### The net spin moment per atom of crystals of space group P4/mmm and a search for a chosen value

In this part I wanted to find out which of 11 crystals of space group P4/mmm has a net spin moment per atom of 0.45 μB, within 0.07 μB. I calculated the net spin moment per atom for one candidate at a time with TPSS in VASP. For the geometry of each crystal I used structures relaxed earlier with PBE. The following table shows the density of states near the Fermi level of the candidates, as known from earlier calculations.

| candidate | DOS within 0.2 eV of the Fermi level (states/eV per atom) |
|---|---|
| TiVPb2O6 | 0.205 |
| Mn2FeSiC | 0.766 |
| Fe2Co2NiPt | 0.809 |
| Mn6Hg2CN | 0.568 |
| MnFe6Co | 0.671 |
| LaYFe2O6 | 0.497 |
| TiRuPb2O6 | 0.281 |
| Lu2VCrO6 | 0.285 |
| Mn6GaInC2 | 0.701 |
| NbRuPb2O6 | 0.247 |
| LaMn2Ge2C | 0.608 |

My choice was guided by a trend in earlier results for crystals of space group P4/mmm: those with a higher density of states near the Fermi level mostly also have a larger net spin moment per atom.

I began the search with LaYFe2O6 and obtained 0.57 μB. The value was too high. I therefore picked TiRuPb2O6, with a lower density of states near the Fermi level of 0.281 states/eV per atom, and got 0.14 μB. Because the result was too low, I looked for a higher density of states near the Fermi level and chose Lu2VCrO6 at 0.285 states/eV per atom. I got 0.47 μB. This crystal is the one I was looking for, so the search ended there.